Among 13 crystals that contain indium, one with a shear modulus of 105 GPa, within 3 GPa, was to be found. Candidates were calculated one at a time with PET-OMAD-S in UPET 0.3.1. From earlier calculations, the following values of formation energy are available for the candidates:

<table>
<tr><th>candidate</th><th>formation energy (eV/atom)</th></tr>
<tr><td>Y2Sc4InN7 (Cm)</td><td>-1.6674</td></tr>
<tr><td>AlIn5Sb4P2 (P3m1)</td><td>-0.0865</td></tr>
<tr><td>Al2InSb2As (Imm2)</td><td>-0.1568</td></tr>
<tr><td>AlGa4In3As8 (Pm)</td><td>-0.2683</td></tr>
<tr><td>Ga2InP3 (I-4m2)</td><td>-0.3178</td></tr>
<tr><td>Y2InN3 (I4/mmm)</td><td>-1.1881</td></tr>
<tr><td>Al2Ga2InAs5 (R3m)</td><td>-0.3182</td></tr>
<tr><td>Al8In2Sb5P5 (Cm)</td><td>-0.2510</td></tr>
<tr><td>In4Sb2AsP (Cm)</td><td>-0.1165</td></tr>
<tr><td>ScIn5N6 (Cm)</td><td>-0.3039</td></tr>
<tr><td>Ga2In5As7 (R3m)</td><td>-0.2087</td></tr>
<tr><td>Ga4InSb2As3 (Cm)</td><td>-0.1989</td></tr>
<tr><td>In4Sb3As (P-43m)</td><td>-0.0946</td></tr>
</table>

Earlier results for crystals that contain indium show that those with a higher formation energy mostly have a lower shear modulus, and this was used to guide the choice of candidates. First, AlIn5Sb4P2 was calculated, with a result of 20 GPa. To bring the result up, Y2InN3 was taken next, as its formation energy of -1.1881 eV/atom is lower. It gave 104 GPa. The tolerance is met, so this is the crystal that was being looked for.